We're looking among 12 crystals that contain indium for one with a volume per atom of 35.39 Å³, give or take 0.90 Å³. Each candidate is calculated with r2SCAN+rVV10 in VASP, one after the other. The table gives the mean atomic mass for each candidate, which we have already.

| candidate | mean atomic mass (u) |
|---|---|
| InTe (P-6m2) | 121.21 |
| In2BrN (P-6m2) | 80.89 |
| Al2In4Sb3N3 (P3m1) | 76.71 |
| AlInBi2 (P-4m2) | 139.94 |
| In2B4PN5 (P3m1) | 31.16 |
| InBN2 (Cmm2) | 38.41 |
| In2B3PN4 (R3m) | 34.91 |
| InBAsN (Amm2) | 53.64 |
| InBSbN (P3m1) | 65.35 |
| GaIn7TeSe7 (P3m1) | 97.12 |
| GaInN2 (P3m1) | 53.14 |
| GaInAsN (P3m1) | 68.37 |

Among crystals that contain indium, a higher mean atomic mass has mostly gone with a larger volume per atom in earlier results, so we can use the mean atomic mass as a guide.

1. For the first run we take GaInAsN and get 18.87 Å³.
2. Too low. We go to a higher mean atomic mass and take AlInBi2, whose mean atomic mass is 139.94 u. That gives 34.78 Å³.

This is close enough to the target of 35.39 Å³, so the search can stop with this crystal.